# Matching a required volume per atom among crystals that contain arsenic

Goal: a volume per atom of 30.931 Å³, within 0.400 Å³, among 11 crystals that contain arsenic. Candidates are run singly with SevenNet-l3i5 in SevenNet.

Mean atomic mass is already known for each candidate:

| candidate | mean atomic mass (u) |
|---|---|
| Al2Ga2InAs5 (Cm) | 68 |
| AlGa2In2As3P2 (Cm) | 68 |
| Al2GaInSb2As2 (Fmm2) | 79 |
| SrPt2As2 (P4/nmm) | 126 |
| In2SbAs (P3m1) | 107 |
| Cr2AlAs (P2_1) | 51 |
| In5SbAs4 (Cm) | 100 |
| Al3GaSb2As2 (Pmm2) | 68 |
| SiGeAs2O (Cc) | 53 |
| GaAl3As4 (Cc) | 56 |
| Ga2AsP (Pm) | 61 |

The choice is guided by earlier results for crystals that contain arsenic: where the mean atomic mass is higher, the volume per atom is mostly larger as well.

The first candidate is SiGeAs2O, with a volume per atom of 21.005 Å³.

In5SbAs4 follows, chosen for its higher mean atomic mass of 100 u. Result: 30.926 Å³.

With this result inside the tolerance, this crystal is the answer. The search ends.